## Tuning the band gap of Ba2HgB2O6 (R-3m) by pressure

The aim was to find the pressure at which Ba2HgB2O6 (R-3m) attained a band gap of 4.042 eV within 0.010 eV. Calculations were performed with PBE0@PBE in GPAW 26.7.0. Prior to these calculations, the structures were relaxed with PBE. Only the settings 0, 2.5, 5 and 7.5 GPa were available for the calculations.

A first calculation was performed at 0 GPa and yielded 3.941 eV.

Since the opening run at an outermost setting fell short of the target, the search continued on the one remaining side, with 5 GPa, which yielded 4.131 eV.

Drawing a straight line through the last two points gave an estimate of about 2.7 GPa. The nearest available setting was 2.5 GPa, which gave 4.043 eV.

With this value within the tolerance, the search ended.